Looking through point defects in crystals that contain magnesium for the right substitution energy

Using SIESTA 5.4.2 with LDA, I went through 8 point defects in crystals that contain magnesium one at a time to find one with a substitution energy of 1.81 eV, within 0.20 eV.

Here is the change in volume per atom for each candidate, taken from earlier calculations.

```
candidate  crystal structure                      defect  change in volume (%)
Mg4TeSe3               P-43m  Sb-doped, cell of 32 atoms                   1.5
Mg3SeS2                 P3m1  As-doped, cell of 24 atoms                   1.7
Mg2Si           antifluorite   P-doped, cell of 24 atoms                  -0.8
MgAgSb          half-Heusler   S-doped, cell of 24 atoms                  -1.4
Mg4GeSnO8               P3m1  Ag-doped, cell of 28 atoms                   2.6
MgO2                    Pa-3  Pb-doped, cell of 48 atoms                   3.9
MgWO4                   P2/c  Se-doped, cell of 24 atoms                   9.4
CaMg2Bi2               P-3m1  Sn-doped, cell of 30 atoms                  -0.6
```

Past results on point defects in crystals that contain magnesium point one way. A larger change in volume per atom usually comes with a higher substitution energy, and that helps decide what to try. First candidate: S-doped MgAgSb. Its substitution energy comes out at 0.00 eV. Too low. Going to a larger change in volume per atom, I picked Sb-doped Mg4TeSe3 (1.5 %), which gives 3.27 eV. The last two results, joined by a straight line, point to a change in volume per atom of about 0.2 %. Among the candidates left, Sn-doped CaMg2Bi2 is nearest, with -0.6 %, and gives 0.76 eV. Nothing found after three runs. The goal was 1.81 eV, and the results point to a change in volume per atom somewhere between -0.6 % and 1.5 %. No candidate left to try sits in that range. The nearest value came from Sn-doped CaMg2Bi2, with 0.76 eV.